# Looking among crystals that contain vanadium for one with a given transverse speed of sound

To find a crystal among 13 crystals that contain vanadium with a transverse speed of sound of 2.87 km/s (within 0.08 km/s), I calculated candidates one at a time using MACE-MPA-0 in MACE.

From earlier calculations, the volume per atom of each candidate is already known:

| candidate | structure | volume per atom (Å³) |
|---|---|---|
| Zr2V3W4Mo | Cmm2 | 16.446 |
| HfTa2NbV2C4 | Pc | 12.298 |
| HfVO4 | I4_1md | 11.604 |
| TaNb2VC2N2 | Pm | 10.758 |
| ZrTiVN3 | P3m1 | 10.123 |
| TiVO4 | Pmmm | 10.551 |
| VMnSi4 | C2/m | 12.043 |
| HfV2Co2 | I4/mmm | 14.358 |
| NbVN2 | P-3m1 | 9.934 |
| VGeO4 | Cmmm | 10.081 |
| Hf3V2N5 | R-3m | 10.526 |
| ZrTiV2O8 | P1 | 11.098 |
| ZrVN2 | P4/mmm | 10.759 |

The choice is guided by a trend seen in earlier results for crystals that contain vanadium: a larger volume per atom mostly goes with a lower transverse speed of sound. First up is HfVO4, which gives 3.56 km/s. With the last result too high, HfTa2NbV2C4 follows (volume per atom 12.298 Å³, which is larger), and it gives 3.25 km/s. To bring the value down, HfV2Co2 is next, as its volume per atom is larger (14.358 Å³). The result is 1.96 km/s. So the search ends without a match. Going by the results so far and the rule that guided the search, the crystal we want should have a volume per atom between 12.298 Å³ and 14.358 Å³, but none of the untried candidates lies in that window. The closest I got was HfTa2NbV2C4, at 3.25 km/s.